## Screening crystals that contain lanthanum by mean nearest-neighbour distance

The search asks which of 11 crystals that contain lanthanum has a mean nearest-neighbour distance of 3.279 Å, within 0.040 Å. The mean nearest-neighbour distance is calculated with PBEsol in the unnamed code, one candidate at a time.

Each candidate's mean atomic mass was already known, and these values are collected below.

| candidate | mean atomic mass (u) |
|---|---|
| La2TiGaO6 (P4/mmm) | 49.1 |
| La2SiGeO7 (Cm) | 44.6 |
| La2Sb (I4/mmm) | 133.2 |
| La2TiInO6 (P4/mmm) | 53.7 |
| RbLaS2 (R-3m) | 72.1 |
| LaScTa2O8 (C222) | 56.1 |
| NaLaSn2O6 (P4/mmm) | 49.5 |
| La2TiFeO6 (P4/mmm) | 47.8 |
| LaScSn (I4/mmm) | 100.9 |
| LaY3O6 (Cm) | 50.2 |
| La2ScBiO6 (P4/mmm) | 62.8 |

For crystals that contain lanthanum, earlier results show that the mean atomic mass and the mean nearest-neighbour distance mostly rise together, with a higher mean atomic mass usually meaning a larger mean nearest-neighbour distance. This pattern guided which candidates were tried. The first candidate is La2TiInO6, which gives 2.132 Å. The value falls short, so LaScSn is calculated next, as its mean atomic mass of 100.9 u is higher. This gives 3.135 Å. Since the value lies below the target, the search moves to a higher mean atomic mass and takes La2Sb (133.2 u), which yields 3.276 Å. That result matches the target of 3.279 Å, so this crystal is the one that was sought.